# The biaxial strain in the (0001) plane at which BeTe (wurtzite) reaches a chosen volume per atom

For BeTe (wurtzite), the aim was to find the biaxial strain in the (0001) plane at which the volume per atom reaches 21.83 Å³, to within 0.04 Å³. The calculations were made with PBEsol in VASP 6.6.1. Runs are possible only at the following settings: -2.25, -1.5, -0.75 and 0 %.

At 0 %, the first calculation gave 22.08 Å³. With the result too high, I relied on the fact that stretching a crystal usually gives it more volume. That points towards -1.5 %, which gave 21.53 Å³. The last two runs, joined by a straight line, suggest about -0.68 %. At -0.75 %, the nearest setting available, the result was 21.80 Å³. With this result the target is met within the tolerance, after three runs.